# Matching a wanted electron affinity within a set of sheets that contain tellurium

Which of 8 sheets that contain tellurium has an electron affinity of 3.566 eV, within 0.050 eV? We calculate the electron affinity one candidate at a time with HSE06@PBE in GPAW. These calculations start from structures that had already been relaxed with r2SCAN. From earlier calculations, the band gap of each candidate is already known:

| candidate | band gap (eV) |
|---|---|
| In2Sb4Te3Se6 | 0.610 |
| Al6TeSe5 | 2.685 |
| Ga3TeSeS | 2.510 |
| ZrTe2I2 | 1.853 |
| Al3TeSeS | 2.539 |
| In3TeSeS | 2.151 |
| Mo2TeSe2S | 1.831 |
| Bi2Sb2Te3Se3 | 0.778 |

The choice is guided by earlier results for sheets that contain tellurium, where a larger band gap mostly went along with a smaller electron affinity.

First up is ZrTe2I2, which gives 3.812 eV. That result is too high, so a crystal with a larger band gap comes next: Ga3TeSeS, whose band gap is 2.510 eV. It gives 3.549 eV. The value is within the tolerance, so the search ends with this crystal after two runs.